**How the biaxial strain in the (001) plane sets the density of La2AlGaO6 (C2/m)**

The question is simple: for which biaxial strain in the (001) plane does the density of La2AlGaO6 (C2/m) come to 6.66 g/cm³, within a margin of 0.01 g/cm³? Calculations with SevenNet-0 in SevenNet supply the answer. Any answer has to come from a short list, since runs are available at -0.5, 0, +0.5 and +1 % and nowhere in between.

The first run, at 0 %, gives 6.70 g/cm³.

So far the value is too high. Since stretching a crystal usually lowers its density, the next setting to try is +0.5 %, which gives 6.66 g/cm³. Close enough to the target of 6.66 g/cm³, that result ends the search.